# Finding the biaxial strain in the (0001) plane that gives LiFe6Ge3Sn (R3m) the wanted density

At which biaxial strain in the (0001) plane does the density of LiFe6Ge3Sn (R3m) reach 8.02 g/cm³, within 0.01 g/cm³? I answer this question with PBEsol calculations in GPAW. For this question, I am limited to -2.4, -1.6, -0.8 and 0 %.

The first run, at 0 %, gives 7.87 g/cm³.
My result is too low at this point. Since stretching a crystal usually lowers its density, the next setting should be −0.8 %. It gives 7.95 g/cm³.
A straight line through the last two runs reaches the target at about −1.50 %. The nearest setting available is −1.6 %, which gives 8.02 g/cm³.
With this I have reached 8.02 g/cm³ within the tolerance, after three runs in all.